# Finding a crystal with a target volume per atom among crystals that contain zinc

The task is to pick out, from 15 crystals that contain zinc, one that has a volume per atom of 23.4 Å³ within 0.8 Å³. We calculate the volume per atom for a single candidate at a time with PBEsol, run in VASP 6.6.1.

The table below gives the mean atomic mass of each candidate, a value we already know before the search begins.

| candidate | structure | mean atomic mass (u) |
|---|---|---|
| NaZnH3 | cubic perovskite | 18.28 |
| MgZn5Se6 | R3 | 68.75 |
| ZnCo2Ge | Heusler | 63.97 |
| Zn5HgTe6 | P3m1 | 107.76 |
| ZnHgSe2 | Pmn2_1 | 105.98 |
| Sr3Zn6Sb3AsP2 | P31m | 77.15 |
| Zr2ZnCu3 | P-3m1 | 73.08 |
| Mg4Zn3O7 | R3m | 28.95 |
| ZnCr2O4 | spinel | 33.34 |
| Zn4TeO3 | P-43m | 54.64 |
| ZnFe2O4 | spinel | 34.44 |
| PrZn3Si2 | P6/mmm | 65.54 |
| Zn4As3 | R-3m | 69.47 |
| MgZnCd2Te4 | Cm | 103.11 |
| TiZnH6 | R-3m | 14.91 |

Earlier results for crystals that contain zinc show that those with a higher mean atomic mass mostly have a larger volume per atom as well, and we can use this to guide our choice.

The first candidate is Zn4TeO3, and the calculation gives a volume per atom of 15.0 Å³. That falls short of the target, so we move to a higher mean atomic mass and calculate Sr3Zn6Sb3AsP2 (77.15 u). The result is 23.5 Å³. This crystal therefore meets the target of 23.4 Å³ within the tolerance, and the search stops after two runs.